### Matching a target minimum optical phonon frequency within crystals of space group R3c that contain oxygen

The question here is which of 9 crystals of space group R3c that contain oxygen has a minimum optical phonon frequency of 37.98 cm⁻¹, within 6.00 cm⁻¹. We calculate the minimum optical phonon frequency for one candidate at a time with MACE-MPA-0+D3(BJ) in MACE.

From previous calculations, we already know the bulk modulus of every candidate. They are listed below.

```
candidate  bulk modulus (GPa)
GaInO3                 170.96
ZrZnO3                 162.41
AlInO3                 173.43
ScAlO3                 183.14
MgTiO3                 162.95
ScInO3                 169.56
HfZnO3                 126.39
NaBiO3                  99.50
LuGaO3                 158.66
```

To choose among the candidates, we lean on earlier results for crystals of space group R3c that contain oxygen. In those, a higher bulk modulus mostly came with a higher minimum optical phonon frequency.

Starting with GaInO3, we get 130.43 cm⁻¹.

To bring the value down, we choose a crystal with a lower bulk modulus, namely HfZnO3 (126.39 GPa). The result is 41.02 cm⁻¹.

This is close enough to the target of 37.98 cm⁻¹, so the search ends with this crystal after two runs.